The question is which of 13 crystals that contain oxygen has a band gap of 6.4 eV, within 0.2 eV. The band gap is calculated for one candidate at a time with SCAN in VASP 6.6.1. Structures used here come from an earlier relaxation with LDA. The following table gives the mean atomic mass of each candidate, which is already known.

| candidate | structure | mean atomic mass (u) |
|---|---|---|
| Zn2SiO4 | I-42m | 31.8 |
| Ba6ZrSnO2 | P4/mmm | 106.6 |
| Ba2ZrTiO6 | P4/mmm | 51.0 |
| HfSi2O6 | C222 | 36.7 |
| BaCO3 | R32 | 39.5 |
| Ru2SnPbO6 | P4/mmm | 62.4 |
| SnSiO4 | Cmmm | 35.1 |
| ZrO2 | P4_2/nmc | 41.1 |
| BaZr2PbO6 | P4/mmm | 62.3 |
| La2TiFeO6 | P4/mmm | 47.8 |
| SiO2 | P4_32_12 | 20.0 |
| ZrSiN2O | Cm | 32.7 |
| Ba2CaZr4PbO12 | I4/mmm | 53.9 |

In earlier results for crystals that contain oxygen, the band gap is mostly smaller where the mean atomic mass is higher. This is used to choose the next candidate.

Starting with La2TiFeO6, the calculation gives 0.0 eV. Since the result is below the target, the next candidate has a lower mean atomic mass. The choice is SiO2 (20.0 u), which gives 6.3 eV. Thus the crystal being looked for is found after two runs.